The question was at which biaxial strain in the (0001) plane the density of PdTe2 (CdI2 type) comes to 8.326 g/cm³, within 0.009 g/cm³. We answered it with PBEsol calculations in the unnamed plane-wave code. Runs can be performed at -0.8, 0, +0.8 and +1.6 %, and at no other setting.

The starting point was 0 %, which gave 8.384 g/cm³.

So far the result is too high. It is known that stretching a crystal usually lowers its density. The search therefore moves to +0.8 %. There the value is 8.327 g/cm³. This lies within the tolerance of the target value. No further runs are needed.